We look for the strain along [001] under uniaxial stress at which the volume per atom of HfPtS4 (P2/m) reaches 19.28 Å³, within 0.03 Å³, and answer this with PBE+D3(BJ) calculations in GPAW 26.7.0. At present the workflow accepts just the settings -4.5, -3, -1.5 and 0 %.

At -1.5 %, the first calculation yields 19.64 Å³.

The result so far is too high. Since stretching a crystal usually gives it more volume, the search moves to -4.5 %, which gives 19.28 Å³.

The result matches 19.28 Å³ within the tolerance, and the search stops after two runs.